The aim is to find which of 12 crystals that contain zirconium has a band gap of 4.22 eV, to within 0.20 eV. The band gap is calculated for one candidate at a time with HSE03 in VASP. Before these calculations, the structures had been relaxed using r2SCAN.

The candidates are listed below with their mean atomic mass, which is already known.

| candidate | mean atomic mass (u) |
|---|---|
| BaCaZr2O6 (Amm2) | 45.6 |
| BaCa3Zr4O12 (P-42m) | 40.7 |
| ZrSnS4 (Imma) | 56.4 |
| BaZrGa2O6 (P4/mmm) | 46.4 |
| ZrWN2 (P-6) | 75.8 |
| ZrTiO4 (Pc) | 33.8 |
| ZrWSn2S8 (C2/m) | 64.1 |
| CaZrO3 (I4/mcm) | 35.9 |
| ZrSnPb2O6 (P4mm) | 72.0 |
| ZrHfSi2O8 (Immm) | 37.8 |
| ZrTi2Pb3O9 (P4/mmm) | 63.5 |
| ZrMnO3 (R-3) | 38.8 |

Candidates are picked using a trend seen in earlier results for crystals that contain zirconium, where a higher mean atomic mass mostly goes with a smaller band gap.

Starting with BaZrGa2O6, the result is 2.58 eV.

The result falls short of the target, so a crystal with a lower mean atomic mass is needed. ZrTiO4, with 33.8 u, gives 4.20 eV.

This is the crystal that matches 4.22 eV, so the search finishes here.